To find which of 14 crystals that contain caesium reaches a maximum zone-centre phonon frequency without LO shift of 1271.83 cm⁻¹ to within 30.00 cm⁻¹, candidates were calculated in turn using PBE as implemented in the unnamed plane-wave code.

For all candidates, the mean atomic mass is known beforehand, as shown below.

| candidate | structure | mean atomic mass (u) |
|---|---|---|
| CsS2O6 | Fd-3m | 33 |
| CsCu2I3 | Cmcm | 107 |
| Cs4NbBiI12 | R-3m | 131 |
| CsInBrF2 | Imm2 | 73 |
| CsBe2BO3F2 | R32 | 28 |
| CsInWMoO8 | P3m1 | 55 |
| Cs2Ge2I3Cl3 | P-4m2 | 90 |
| Cs2YAgF6 | Fm-3m | 58 |
| Cs2SnCl6 | Fm-3m | 66 |
| Cs4NbBiBr12 | R-3m | 100 |
| CsGaBrF2 | Imm2 | 64 |
| Cs3RbPt2Cl12 | P-4m2 | 72 |
| CsAgO | I4/mmm | 86 |
| CsCuAuCl3 | Ama2 | 83 |

The choice was guided by earlier results for crystals that contain caesium, in which a higher mean atomic mass usually accompanied a lower maximum zone-centre phonon frequency without LO shift. For Cs2Ge2I3Cl3, the first crystal calculated, the maximum zone-centre phonon frequency without LO shift is 156.03 cm⁻¹. Too low a value calls for a lower mean atomic mass, so CsS2O6, with 33 u, follows and gives 716.24 cm⁻¹. As the value is below the target, CsBe2BO3F2 is chosen next for its lower mean atomic mass of 28 u, and it gives 1260.36 cm⁻¹. Its result meets the target of 1271.83 cm⁻¹ within the tolerance, which identifies it as the crystal sought.